The aim here is to find the number of layers at which the minimum direct gap of AlSe (C2/m) reaches 2.20 eV within 0.02 eV, using LDA calculations in GPAW. Each structure entered these calculations after a prior relaxation with r2SCAN+D3(BJ). Runs are available at 1, 2, 3 and 5 layers and at no other settings, which means the setting in question can only be one of these.

The initial run is made at 3 layers and gives 2.09 eV. The result falls short of the target, and a second point is needed to tell which way to move. At 1 layer, the value is 2.44 eV. With the target enclosed by the runs at 1 layer and 3 layers, the calculation is repeated at 2 layers, in between, yielding 2.21 eV. The result is within the tolerance of the target, which concludes the search.